We search 13 crystals of two elements for a maximum zone-centre phonon frequency without LO shift of 1246.1 cm⁻¹. The tolerance is 30.0 cm⁻¹. Candidates are calculated one after the other with LDA in VASP. The mean nearest-neighbour distance of the candidates, from earlier calculations, is listed below.

| candidate | mean nearest-neighbour distance (Å) |
|---|---|
| LiF (zinc blende) | 1.8221 |
| SiO2 (C222_1) | 1.6074 |
| SiO2 (rutile) | 1.7602 |
| Ag2Au (CdI2 type) | 2.8219 |
| SiGe3 (R3m) | 2.4058 |
| ZnAg3 (Cmmm) | 2.7683 |
| HfZn3 (Cu3Au type) | 2.7793 |
| MgB2 (P6/mmm) | 1.9914 |
| HfO2 (P2_1/c) | 2.0536 |
| CeO2 (rutile) | 2.2244 |
| BAs (P6_3/mmc) | 1.9348 |
| TmMg (CsCl type) | 3.2301 |
| SnS (rock salt) | 2.8461 |

The choice follows a trend from earlier results for crystals of two elements: where the mean nearest-neighbour distance is larger, the maximum zone-centre phonon frequency without LO shift is mostly lower.

A first calculation, for LiF, gives 485.7 cm⁻¹. Since this is too low, a crystal with a smaller mean nearest-neighbour distance is taken next: SiO2 (C222_1), with a mean nearest-neighbour distance of 1.6074 Å, which gives 1254.8 cm⁻¹. It meets the target within the tolerance. The search ends after two runs.